**Search for a target formation energy among crystals of three elements**

Calculations with r2SCAN+rVV10 in the unnamed code, made for one candidate at a time, are used to identify which of 11 crystals of three elements has a formation energy of −1.24 eV/atom, within 0.06 eV/atom.

For all candidates, the mean atomic mass is known already, as listed here.

```
candidate  structure  mean atomic mass (u)
Lu2Ge2O5       P-3m1                 63.91
ZnSnSe2        P-6m2                 85.51
In3Ni2Cu        Cmmm                 87.57
Ge2CO6          C222                 28.14
TiNi6Si4       P-6m2                 46.58
ScPdSi         P-62m                 59.82
W2S3O3          C2/m                 63.98
SiPbSb2          R3m                119.70
Zr2CS2        I4/mmm                 51.72
SrPdGe3         I4mm                 82.39
Ti3Cu7Mo3        R3m                 67.41
```

For crystals of three elements, earlier results indicate that the formation energy is mostly higher where the mean atomic mass is higher. This trend guides the choice. For the first candidate, Lu2Ge2O5, the formation energy comes out as −2.25 eV/atom. A higher mean atomic mass is needed after this low result, and In3Ni2Cu, at 87.57 u, is calculated next, giving −0.18 eV/atom. A straight line through the last two results places the target at a mean atomic mass of about 75.45 u. Of the remaining candidates, SrPdGe3 comes closest (82.39 u), and it gives −0.58 eV/atom. Because the last result is too high, W2S3O3 is chosen next for its lower mean atomic mass, 63.98 u. It yields −1.23 eV/atom. That crystal meets the target of −1.24 eV/atom, and the search stops here.